Among films that contain arsenic, a crystal with a given electron affinity

Among 11 films that contain arsenic, the aim is to find one with an electron affinity of 3.665 eV, within 0.040 eV, by calculating the electron affinity with PBE0@PBE in GPAW for one candidate after another. The structures used here had been relaxed beforehand with LDA. For each candidate, earlier calculations give the band gap shown in the table.

\begin{tabular}{lrrr}
\hline
candidate & crystal structure & film & band gap (eV) \\
\hline
In5Sb3As2(110) & – & 11 Å, As at the surface & 1.6 \\
Al3Sb2As(010) & Imm2 & 19.0 Å & 1.8 \\
AlGaSbAs(11-20) & R3m & 8.3 Å & 2.0 \\
Al3GaSbAs3(010) & Cm & 4.1 Å & 3.0 \\
Ga2InAs3(100) & Imm2 & 8.1 Å & 2.3 \\
LiBeAs(001) & P4/nmm & 18.2 Å & 2.4 \\
ZnGeAs2(110) & I-42d & 7.9 Å & 1.6 \\
B3SbAsP(11-20) & P3m1 & 6.8 Å & 1.6 \\
Al2InAs3(100) & I-4m2 & 8.2 Å & 2.3 \\
In2SbAs(110) & – & 9 Å, As at the surface & 1.8 \\
Ga3AlAs4(010) & Cm & 9.9 Å & 2.6 \\
\hline
\end{tabular}

The choice is guided by earlier results for films that contain arsenic: in these, a larger band gap mostly comes with a smaller electron affinity.

To begin with, LiBeAs(001) is calculated and yields 1.447 eV. The value falls short, so the choice falls on a smaller band gap: In5Sb3As2(110) (1.6 eV) yields 3.663 eV. Since this is within the tolerance of the target value, this crystal is the one that was looked for, found after two runs.